The task was to find, among 12 crystals that contain tungsten, one whose maximum zone-centre phonon frequency without LO shift was 222 cm⁻¹ within 20 cm⁻¹. Candidates were calculated one at a time with MACE-MPA-0 in MACE. The table below lists the mean nearest-neighbour distance of each candidate from earlier calculations.

```json
[
  {"candidate": "WMoO6", "structure": "P4/mmm", "mean nearest-neighbour distance (Å)": 1.93},
  {"candidate": "CoNiWSi6", "structure": "P3m1", "mean nearest-neighbour distance (Å)": 2.33},
  {"candidate": "Ti2TaAlW4", "structure": "P4/mmm", "mean nearest-neighbour distance (Å)": 2.75},
  {"candidate": "TaCuWMo3", "structure": "R3m", "mean nearest-neighbour distance (Å)": 2.68},
  {"candidate": "Nb3Pt4WSi4", "structure": "Pm", "mean nearest-neighbour distance (Å)": 2.47},
  {"candidate": "WPbO5", "structure": "Amm2", "mean nearest-neighbour distance (Å)": 1.96},
  {"candidate": "V3WC4", "structure": "Pm-3m", "mean nearest-neighbour distance (Å)": 2.11},
  {"candidate": "Ti2Cu3RuW2", "structure": "I4mm", "mean nearest-neighbour distance (Å)": 2.60},
  {"candidate": "Ti3WSi2Ge2", "structure": "Pmmm", "mean nearest-neighbour distance (Å)": 2.59},
  {"candidate": "HfWSi4", "structure": "F222", "mean nearest-neighbour distance (Å)": 2.59},
  {"candidate": "TaNbW2", "structure": "P4/mmm", "mean nearest-neighbour distance (Å)": 2.81},
  {"candidate": "Ca2NiWO6", "structure": "I4/m", "mean nearest-neighbour distance (Å)": 2.05}
]
```

In earlier results for crystals that contain tungsten, the maximum zone-centre phonon frequency without LO shift was mostly lower when the mean nearest-neighbour distance was larger. The candidates were chosen with this in mind. For the first candidate, Ca2NiWO6, the maximum zone-centre phonon frequency without LO shift came out as 832 cm⁻¹. Too high: the next choice was TaNbW2, whose mean nearest-neighbour distance was larger at 2.81 Å. The result was 221 cm⁻¹. With this result the crystal was identified, and the search was complete.